# Selecting from crystals of space group Fd-3m by minimum direct gap

The minimum direct gap is to be 1.08 eV, within 0.10 eV, for one of 11 crystals of space group Fd-3m. Candidates are calculated singly with PBE, using the unnamed plane-wave code.

From earlier calculations, the formation energies of the candidates are as follows.

```
candidate	formation energy (eV/atom)
TaAgO3	-1.95
MgMnSe2	-0.80
La2Hf2O7	-3.53
LiReO4	-1.85
In2Ge2O7	-1.57
Ge3N4	0.10
La2Si2O7	-2.82
AgNbO3	-1.80
SnS2	-0.38
VAgO3	-1.49
AgPO3	-1.10
```

In earlier results for crystals of space group Fd-3m, the formation energy and minimum direct gap mostly move in opposite directions, a higher formation energy going with a smaller minimum direct gap. This shapes the choice. The first candidate is MgMnSe2. Its minimum direct gap comes out at 0.88 eV. Below target, so the next candidate has a lower formation energy. This is VAgO3, at -1.49 eV/atom, giving 1.04 eV. That matches the target within the tolerance, and the search is complete after two runs.